Which of these 12 crystals of space group P3m1 reaches an elastic constant C13 of 28.0 GPa within 2.0 GPa? Running them in turn with PBE in VASP.

Below is the mean nearest-neighbour distance for every candidate, taken from earlier calculations.

| candidate | mean nearest-neighbour distance (Å) |
|---|---|
| Zn3HgSeS3 | 2.40 |
| Pb2SbI | 3.19 |
| ZnCdHgS3 | 2.47 |
| AlGa2N3 | 1.94 |
| Cd2Hg2SeS3 | 2.60 |
| Al4Bi2SbP | 2.61 |
| AlInB2N4 | 1.69 |
| Cd2HgS3 | 2.58 |
| Zn3CdS4 | 2.38 |
| ScAlAs2 | 2.53 |
| ZnCd3Te2Se2 | 2.69 |
| Zn2Be2SeS3 | 2.21 |

We pick using a trend seen before in crystals of space group P3m1. Those with a larger mean nearest-neighbour distance mostly have a lower elastic constant C13. The trend is not assumed beyond crystals of space group P3m1.

Run 1 is AlInB2N4. Its elastic constant C13 comes out at 102.5 GPa.

Over target, so larger mean nearest-neighbour distance next. Candidate ZnCd3Te2Se2, mean nearest-neighbour distance 2.69 Å. Result: 27.7 GPa.

So this crystal meets the target of 28.0 GPa. Search finished after two runs.